# Screening point defects in crystals that contain lithium for a specified substitution energy

Using SevenNet-l3i5+D3(BJ) in SevenNet 0.13.0, we calculate the substitution energy of 8 point defects in crystals that contain lithium one after the other until one reaches 5.5 eV within 0.2 eV. Earlier calculations give the distance to the site's neighbours of each candidate, as the following table lists.

```
candidate  crystal structure                      defect  mean distance to neighbours (Å)
Li2CdSnS4             Pmn2_1  As-doped, cell of 32 atoms                             2.53
LiHF2                   R-3m   S-doped, cell of 32 atoms                             1.35
LiInO2                  R-3m  As-doped, cell of 28 atoms                             2.53
Li3Bi               P6_3/mmc  Sb-doped, cell of 24 atoms                             2.87
LiTaO3                   R3c  Re-doped, cell of 40 atoms                             2.14
Li6BrCl5                P2/m   F-doped, cell of 24 atoms                             2.36
LiBiCl6                  R-3  Ni-doped, cell of 32 atoms                             2.35
LiInI2Br2               P2/m  Zn-doped, cell of 24 atoms                             2.79
```

The choice of the next candidate follows a trend seen in earlier results for point defects in crystals that contain lithium: a larger distance to the site's neighbours mostly comes with a lower substitution energy.

We take As-doped LiInO2 first and obtain a substitution energy of 4.5 eV. The value lies below the target. We therefore choose F-doped Li6BrCl5, with a smaller distance to the site's neighbours of 2.36 Å, and obtain -1.5 eV. The result for F-doped Li6BrCl5 moves away from the target, against the rule of thumb, so the distance to the site's neighbours is not all that counts. We continue the search. We are below the target and move to S-doped LiHF2, whose distance to the site's neighbours of 1.35 Å is smaller. This gives 5.6 eV. The result meets the target of 5.5 eV, so this crystal is the one sought.